Screening films that contain manganese for a given maximum atomic spin moment

My goal was to find, among 8 films that contain manganese, one whose maximum atomic spin moment comes to 3.885 μB within 0.030 μB. I ran PBEsol calculations in GPAW for one candidate at a time. Here is the density of states near the Fermi level for each candidate, taken from earlier calculations:

```
candidate,crystal structure,film,DOS within 0.2 eV of the Fermi level (states/eV per atom)
Mn2Fe3Co5(010),–,"10 Å, Mn at the surface",1.024
NbMnAs2(11-20),P-3m1,5.1 Å,0.627
Mn2CuSn(100),Ama2,8.6 Å,0.794
MnS(001),rock salt,14.9 Å,0.569
MnGa(110),P4/mmm,3.8 Å,1.169
MnTe2(001),Pa-3,6.3 Å,0.589
MnAlAu2(110),Heusler,8.9 Å,0.455
TaMn2Al(110),Heusler,8.4 Å,0.932
```

The choice was guided by earlier results on films that contain manganese: those with a higher density of states near the Fermi level mostly have a smaller maximum atomic spin moment.

For TaMn2Al(110), my first calculation, I got 2.247 μB. That was too low. I tried MnAlAu2(110) next, with a density of states near the Fermi level of 0.455 states/eV per atom, which is lower, and found 3.879 μB. So this is the crystal I was looking for, and I stopped after two runs.